We search 12 crystals that contain lithium for a minimum direct gap of 2.895 eV, within 0.080 eV. Candidates are calculated one by one with r2SCAN in the unnamed code. We already have the mean atomic mass for all candidates. The table lists it.

```
candidate	mean atomic mass (u)
Li2TaNbO6 (P4/m)	38.37
KLiNbSbO6 (R3)	35.67
LiYO2 (P6_3/mmc)	31.96
LiSn2BiO6 (P4/mmm)	54.93
Li2O (antifluorite)	9.96
Sr2LiReO6 (Fm-3m)	46.44
Li4CuAuSb2 (R3m)	66.47
LiTa2HO6 (R3)	46.58
Li2Se (antifluorite)	30.95
LiAlS2 (I-42d)	24.51
NaLiGa2Se4 (C222_1)	60.66
LiH2N (I-4)	5.74
```

Earlier results for crystals that contain lithium link the two properties: a higher mean atomic mass usually means a smaller minimum direct gap. We use this to choose.

LiAlS2 is tried first. Its minimum direct gap is 4.027 eV. That is too high. So we take a crystal with a higher mean atomic mass: Li2TaNbO6, at 38.37 u. It gives 2.867 eV. That matches the target of 2.895 eV. The search ends here.